### The pressure at which Pt (fcc) reaches a target mean nearest-neighbour distance

At which pressure does the mean nearest-neighbour distance of Pt (fcc) come to 2.7577 Å, within 0.0020 Å? We determine this with PBEsol in GPAW 26.7.0. Only the settings 0, 3, 6 and 12 GPa are open to calculation.

The first run, at 0 GPa, gives 2.7720 Å. So far the result is too high, and pressure usually brings the atoms closer together. The search therefore continues with 3 GPa and obtains 2.7624 Å.

The result approaches the target but does not reach it. A run further on, at 12 GPa, gives 2.7369 Å. From a linear estimate through the last two runs, the target lies at about 4.7 GPa. The closest setting we can use is 6 GPa, which gives 2.7535 Å. Since 3 GPa and 6 GPa are adjacent settings whose results lie on either side of 2.7577 Å, and neither lies within the tolerance, the search stops here. It reports 6 GPa as the closest, with 2.7535 Å, and estimates from a straight line that the target corresponds to about 4.6 GPa.

For reference, the table below collects every run from the preceding paragraphs in chronological order.

| pressure (GPa) | mean nearest-neighbour distance (Å) |
|---|---|
| 0 | 2.7720 |
| 3 | 2.7624 |
| 12 | 2.7369 |
| 6 | 2.7535 |